This page records a search for the share of Se replaced by S that brings the band gap of GeSe (single layer) to 1.45 eV (tolerance 0.03 eV), using PBE as implemented in GPAW. The available settings are limited to 0, 25, 50, 75 and 100 %.

A first calculation at 0 % gives a value of 1.14 eV. The value from the first run, taken at an end of the range, was too low. Since the search cannot go further in that direction, it proceeds to 50 %, where the value is 1.31 eV. Fitting a straight line to the two most recent points suggests about 91 %. The closest setting that can be used is 100 %, where the result is 1.66 eV. The last two runs, joined by a straight line, point to approximately 70 %. At 75 %, the closest available setting, the value is 1.46 eV. The result is within the tolerance, so no further runs are needed. The search required four runs in total.